# Screening films with (11-20) faces that contain phosphorus for a target ionisation energy

This brief records a search among 11 films with (11-20) faces that contain phosphorus for an ionisation energy of 5.13 eV (tolerance 0.08 eV). Each candidate is calculated in turn with the unnamed plane-wave code at the PBEsol level. The table below lists the mean nearest-neighbour distance of each candidate, taken from previous calculations.

| candidate | crystal structure | film | mean nearest-neighbour distance (Å) |
|---|---|---|---|
| AlGaSbP(11-20) | R3m | 4.2 Å | 2.381 |
| Al4PN3(11-20) | P3m1 | 8.2 Å | 1.908 |
| K4ZnP2(11-20) | R-3m | 11.2 Å | 2.747 |
| AlIn4Sb2P3(11-20) | R3m | 8.6 Å | 2.533 |
| GaInP2(11-20) | P3m1 | 4.0 Å | 2.340 |
| Al2GaP3(11-20) | P3m1 | 7.7 Å | 2.333 |
| CaCuP(11-20) | P6_3/mmc | 8.0 Å | 2.431 |
| Al3GaP2N2(11-20) | P3m1 | 5.2 Å | 2.032 |
| CaCdGeP2(11-20) | P6_3mc | 4.0 Å | 2.435 |
| Sr2Au2AsP(11-20) | P-6m2 | 4.4 Å | 2.625 |
| Al2SbP(11-20) | P3m1 | 6.1 Å | 2.416 |

In earlier results for films with (11-20) faces that contain phosphorus, the mean nearest-neighbour distance and the ionisation energy mostly move in opposite directions, so that a larger mean nearest-neighbour distance tends to accompany a lower ionisation energy. This informs the choice of candidate.

For the first candidate, Al2GaP3(11-20), the ionisation energy comes out as 5.65 eV.

Being too high, the last result points to a larger mean nearest-neighbour distance. CaCdGeP2(11-20), with 2.435 Å, is calculated next and gives 4.42 eV.

The straight line through the two most recent results reaches the target near a mean nearest-neighbour distance of 2.376 Å. AlGaSbP(11-20), with 2.381 Å, is the closest candidate left. Its result is 5.42 eV.

From the last two results, a straight line indicates a mean nearest-neighbour distance of roughly 2.397 Å. Al2SbP(11-20), whose mean nearest-neighbour distance of 2.416 Å is nearest among those left, gives 5.11 eV.

Since the value is sufficiently close to the target of 5.13 eV, this is the crystal that was being looked for. The search required four runs.